# Density of MnSe (NiAs type) as a function of strain along [1-100] under uniaxial stress

For MnSe (NiAs type), the strain along [1-100] under uniaxial stress is sought at which the density equals 5.795 g/cm³ within 0.004 g/cm³. All runs use PET-OMat-S in UPET 0.3.1. Calculations are available only at the following settings: -1, -0.5, 0, +0.5 and +1 %.

The first run, at 0 %, gives 5.814 g/cm³. At this point the value is too high. From physics, stretching a crystal usually lowers its density, so +0.5 % comes next, with a result of 5.793 g/cm³. With that, the result lies within the tolerance, and the search stops after two runs.